Finding the biaxial strain in the (010) plane that gives Sc3AlN4 (Pm) a chosen volume per atom

Our question concerns Sc3AlN4 (Pm): which biaxial strain in the (010) plane yields a volume per atom of 12.590 Å³ within 0.020 Å³? We proceed by running PBE calculations in VASP 6.6.1. Calculations are available only at -3, -2, -1 and 0 %, so the answer has to be one of these settings.

The first run, at 0 %, gives 12.796 Å³.

The value so far is too high. Since stretching a crystal usually gives it more volume, the next setting to try is -2 %, which gives 12.588 Å³.

Since this is within the tolerance of the target value, the search is complete after two runs.